The task is to locate the share of Ti replaced by Hf at which TiO2 (rutile) reaches a density of 4.328 g/cm³, with a tolerance of 0.200 g/cm³. Calculations were done with PBE0 in the unnamed code. Only the following settings can be checked: 0, 25, 50, 75 and 100 %.

At 75 %, the starting point, the result is 8.204 g/cm³. Since the value is too high and the direction is not yet known, a second run was made at 100 %. It gives 9.259 g/cm³. Wrong direction. Moving to 50 %, on the other side, gives 7.032 g/cm³. Not far enough yet. At 0 %, one step further, the result is 4.296 g/cm³. Since this is within tolerance, the search ends after four runs. An exact value of 4.328 g/cm³ would correspond to roughly 0.6 %, interpolated between runs.

Run log, in chronological order:

| share replaced (%) | density (g/cm³) |
|---|---|
| 75 | 8.204 |
| 100 | 9.259 |
| 50 | 7.032 |
| 0 | 4.296 |